# Finding the biaxial strain in the (100) plane that gives ZrHf3O8 (Amm2) the right volume per atom

Calculations with r2SCAN in VASP are used to track down the biaxial strain in the (100) plane at which the volume per atom of ZrHf3O8 (Amm2) comes to 11.237 Å³, allowing a margin of 0.020 Å³. Because runs can only be performed at -0.8, 0, +0.8 and +1.6 %, the question comes down to choosing among these settings.

Starting at 0 %, the calculation returns 11.026 Å³.

It is known that stretching a crystal usually gives it more volume. Since the value found so far is too low, the search shifts accordingly to +1.6 %, where the result is 11.240 Å³.

That is within the tolerance, so the search ends there, after two runs.

An interpolation between the runs puts the point of exactly 11.237 Å³ at roughly +1.578 %.